# Screening of crystals that contain strontium for a target mean nearest-neighbour distance

The question addressed is which of 11 crystals that contain strontium has a mean nearest-neighbour distance of 2.32 Å, within 0.04 Å. The mean nearest-neighbour distance is calculated one candidate at a time with MACE-MPA-0 in MACE.

The table below lists the known mean atomic mass of each candidate.

```
candidate   structure  mean atomic mass (u)
Sr2ZrRuO6      P4/mmm                 46.35
SrCe2PbO6          R3                 67.11
SrTiTe3      P6_3/mmc                103.66
SrTiO3           I4/m                 36.70
BaSrZrTiO6       Pmm2                 46.00
SrMg2FeH8       P-3m1                 16.68
SrMn2As2        P-3m1                 69.47
SrCaCd4Sb4      P-3m1                106.44
SrCa3O4          C2/m                 33.98
BaSrHf2O6        Imm2                 67.79
Sr3ZnPtO6        R-3c                 56.30
```

Among crystals that contain strontium, a higher mean atomic mass has mostly been found together with a larger mean nearest-neighbour distance in earlier results. The choice of the next candidate is guided by this.

1. A first calculation was made for BaSrZrTiO6, giving 2.12 Å.
2. Since the result was too low, Sr3ZnPtO6 was chosen next for its higher mean atomic mass of 56.30 u. A value of 2.19 Å was obtained.
3. From a straight line through the last two points, the target is expected at a mean atomic mass of about 75.43 u. The run was made for SrMn2As2, whose mean atomic mass of 69.47 u is closest, giving 2.57 Å.
4. Drawing a straight line through the last two results gives a mean atomic mass of about 60.81 u for the target. Among those left, SrCe2PbO6 (67.11 u) is nearest, and it yielded 2.30 Å.

Since this crystal meets the target, it is taken as the result of the search, which required four runs.